### A search for a wanted Debye temperature among crystals of space group Cm that contain sulfur

The task is to find, among 12 crystals of space group Cm that contain sulfur, a crystal with a Debye temperature of 163 K. The tolerance is 4 K. The calculations use r2SCAN in the unnamed code, one candidate at a time.

The mean nearest-neighbour distance of every candidate is known from earlier calculations. It is shown below.

| candidate | mean nearest-neighbour distance (Å) |
|---|---|
| Mg2HgSeS2 | 2.4856 |
| Sn4TeSe2S5 | 2.6336 |
| Cu2HgSnTeSeS2 | 2.4236 |
| Zn2HgSeS2 | 2.3864 |
| Cu2HgSiTeSeS2 | 2.3160 |
| CdAg2PbTeS3 | 2.5746 |
| GaCdCuS3 | 2.3142 |
| Cd3HgTe2SeS | 2.6525 |
| Hg2SeS | 2.5968 |
| Hg4Se3S | 2.6254 |
| Cu2HgGeTeSeS2 | 2.3846 |
| CdCu2PbTeS3 | 2.4056 |

We use a rule from earlier results for crystals of space group Cm that contain sulfur. In these crystals, the Debye temperature mostly falls as the mean nearest-neighbour distance rises. So a larger mean nearest-neighbour distance points to a lower Debye temperature. The search begins with Hg2SeS, which gives 147 K. The value lies below the target. So the next candidate should have a smaller mean nearest-neighbour distance. We take CdAg2PbTeS3, whose mean nearest-neighbour distance is 2.5746 Å. The result is 164 K. The value meets the target of 163 K. The search ends with this crystal.